Finding a crystal of a chosen minimum direct gap among crystals that contain tellurium

A search is made among 12 crystals that contain tellurium for a minimum direct gap of 0.16 eV, within 0.03 eV. One candidate at a time is calculated, with r2SCAN in VASP 6.6.1. The geometries used here come from an earlier relaxation with PBE+D3(BJ). The candidates, with their known mean atomic mass:

| candidate | mean atomic mass (u) |
|---|---|
| In6Te3Se2S (Cm) | 105.1 |
| BiSb3Te6 (R3m) | 134.0 |
| InTe (C2/m) | 121.2 |
| ZrGeTe4 (Cmc2_1) | 112.4 |
| BiSbTe2S (R3m) | 123.6 |
| TeSe5 (C2) | 87.1 |
| Sb2Te2Se (Pm) | 115.5 |
| Mo2Te3Se (P3m1) | 108.9 |
| W4Te3Se5 (P3m1) | 126.1 |
| ZrTe2O8 (P-3m1) | 43.1 |
| CuSbTe2 (Pnma) | 110.1 |
| ZnSnTeSe (R3m) | 97.7 |

Previous results for crystals that contain tellurium indicate that a higher mean atomic mass mostly comes with a smaller minimum direct gap. Candidates were chosen with this in mind.

The search starts with ZrTe2O8, for which a minimum direct gap of 3.20 eV is obtained.

Above target, so the next candidate has a higher mean atomic mass: BiSb3Te6 at 134.0 u, giving 0.15 eV.

This crystal matches the target, so the search is stopped. Total: two runs.